This part looks for the biaxial strain in the (0001) plane that gives WTeSe (P-6m2) a density of 9.726 g/cm³, within 0.020 g/cm³. All runs use PBE+D3(BJ) in the unnamed plane-wave code. The settings we can compute are limited to -1.5, -0.75, 0, +0.75 and +1.5 %.

The first run, at 0 %, gives 9.839 g/cm³.

So far the result is too high. We know that stretching a crystal usually lowers its density, and that points the search toward +0.75 %. The run with +0.75 % gave 9.725 g/cm³. With that, the result is within the tolerance and the search is done.